Screening silver-doped crystals for a chosen substitution energy

Out of 12 silver-doped crystals, which has a substitution energy of 3.501 eV, within 0.100 eV? I computed candidates one after another with MACE-MPA-0 in MACE 0.3.16. Previous calculations provide the distance to the site's neighbours for each candidate, listed below.

| candidate | crystal structure | defect | mean distance to neighbours (Å) |
|---|---|---|---|
| Fe3Ni | Fm-3m | Ag-doped, cell of 32 atoms | 2.5779 |
| ZnS | zinc blende | Ag-doped, cell of 54 atoms | 2.4923 |
| Mg2ZnS3 | Immm | Ag-doped, cell of 30 atoms | 2.7081 |
| Li3NbS4 | P-43m | Ag-doped, cell of 32 atoms | 2.6124 |
| SnSiO4 | Cmmm | Ag-doped, cell of 24 atoms | 2.1199 |
| CoNiSi4 | P4/mmm | Ag-doped, cell of 24 atoms | 2.5427 |
| Hf2CuAuSi4 | P-4m2 | Ag-doped, cell of 32 atoms | 2.6814 |
| CdAs2 | I4_122 | Ag-doped, cell of 24 atoms | 2.7131 |
| GaCuSe2 | I-42d | Ag-doped, cell of 32 atoms | 2.6061 |
| Ni2PtIrSi4 | Pm | Ag-doped, cell of 32 atoms | 2.6981 |
| Cu5Au2Pd | P4/mmm | Ag-doped, cell of 32 atoms | 2.7234 |
| Pt2Si | P31m | Ag-doped, cell of 27 atoms | 2.8778 |

The choice uses a trend from earlier results for silver-doped crystals: where the distance to the site's neighbours is larger, the substitution energy is mostly lower.

1. The first candidate is Ag-doped Li3NbS4, with a substitution energy of 1.760 eV.
2. As the value fell short of the target, Ag-doped CoNiSi4, whose distance to the site's neighbours is smaller at 2.5427 Å, was calculated next and gave 3.455 eV.

It matches 3.501 eV, which ends the search after two runs.